Searching crystals that contain oxygen for a target effective electron mass

The question is which of 9 crystals that contain oxygen has an effective electron mass of 0.56 mₑ, within 0.04 mₑ. We calculate the effective electron mass one candidate at a time with r2SCAN in VASP 6.6.1. All structures used here come from an earlier relaxation with PBEsol. We already have the minimum direct gap of every candidate from earlier calculations. The table sums it up.

| candidate | structure | minimum direct gap (eV) |
|---|---|---|
| TaPb2BiO6 | Amm2 | 2.11 |
| Ba3Ta2PbO9 | P-3m1 | 2.90 |
| Si3SnO8 | C2 | 4.16 |
| SrZnO2 | P4/mmm | 0.51 |
| LaYV2O8 | I-4m2 | 3.33 |
| Sc2Zn2CdO6 | R3m | 1.88 |
| BaSr2Hf3O9 | P4/mmm | 4.58 |
| TiSiO4 | P6_3mc | 4.59 |
| BaHf2SnO6 | P4/mmm | 3.57 |

For crystals that contain oxygen, earlier results point to a trend: the minimum direct gap and the effective electron mass mostly rise together. So a larger minimum direct gap suggests a larger effective electron mass, and we pick accordingly. Starting with BaHf2SnO6, we get an effective electron mass of 0.79 mₑ. That is too high, so we move to a crystal with a smaller minimum direct gap: LaYV2O8, at 3.33 eV. It gives 1.22 mₑ. The result for LaYV2O8 moved away from the target, against the rule of thumb, so minimum direct gap is clearly not the whole story. We carry on. Since the value is too high, we try TaPb2BiO6, which has a smaller minimum direct gap of 2.11 eV. Result: 0.54 mₑ. So this is the one, and the search ends here.